### Setting the density of CoNiSi4 (R-3m): a search over strain along [11-20] under uniaxial stress

At which strain along [11-20] under uniaxial stress does the density of CoNiSi4 (R-3m) reach 5.062 g/cm³, within 0.004 g/cm³? This is answered with PBEsol calculations in VASP 6.6.1. The available settings are limited to -2, -1, 0, +1 and +2 %.

Starting at 0 %, the calculation gives 5.026 g/cm³. The value is too low. Since stretching a crystal usually lowers its density, the next setting is −1 %, which gives 5.046 g/cm³. By a linear estimate the target lies at about −1.8 %. The next run is at the nearest available setting, −2 %: 5.064 g/cm³. This is within tolerance. The search ends.